# Strain along the line at right angles to a shortest lattice vector under uniaxial stress as a means of setting the minimum optical phonon frequency of Pb2SeS (single layer)

For Pb2SeS (single layer), the question is which strain along the line at right angles to a shortest lattice vector under uniaxial stress brings the minimum optical phonon frequency to 36.83 cm⁻¹, within 0.40 cm⁻¹. This is answered by calculations with PET-OMat-S in UPET. Runs are limited to -1, 0, +1 and +2 %, and no intermediate settings are available.

A first calculation is made at 0 % and gives 32.08 cm⁻¹. The value falls short of the target. Since one run alone does not indicate the direction, we try -1 % next and obtain 24.19 cm⁻¹. A straight line through the last two runs reaches the target at about +0.6 %. The nearest available setting is +1 %, which gives 35.76 cm⁻¹. The direction was correct, but the step was not large enough, so a run at +2 % follows. It yields 37.79 cm⁻¹. None of the available settings gives a result within the tolerance of the target value. The target, 36.83 cm⁻¹, lies between the results for +1 % and +2 %, which are adjacent settings. The closest result is 37.79 cm⁻¹, for +2 %, and a straight line between the two results meets the target at about +1.5 %.

For reference, every run discussed so far is summarised below, in the order in which it was made.

| strain (%) | min. optical phonon at Γ (cm⁻¹) |
|---|---|
| 0 | 32.08 |
| -1 | 24.19 |
| 1 | 35.76 |
| 2 | 37.79 |